At which biaxial strain in the (001) plane does the minimum direct gap of CdHg5Te6 (C2) come to 0.757 eV, within 0.004 eV? This was answered with PBE calculations in VASP 6.6.1. Runs were possible only at 0, +1, +2 and +3 %.

At 0 %, the first run gave 0.678 eV. Run 1, at the end of the range, fell short of the target. The search therefore continued on the one remaining side with +1 %, which gave 0.720 eV. A straight line through the last two runs reached the target at about +1.9 %. The nearest available setting, +2 %, gave 0.744 eV. From a straight line through the last two points, the target lay at about +2.5 %. A run at the nearest available setting, +3 %, returned 0.759 eV. This was close enough to 0.757 eV to end the search. In total it took four runs.

The table below records every run from this study in the order it was carried out.

<table>
<tr><th>strain (%)</th><th>minimum direct gap (eV)</th></tr>
<tr><td>0</td><td>0.678</td></tr>
<tr><td>1</td><td>0.720</td></tr>
<tr><td>2</td><td>0.744</td></tr>
<tr><td>3</td><td>0.759</td></tr>
</table>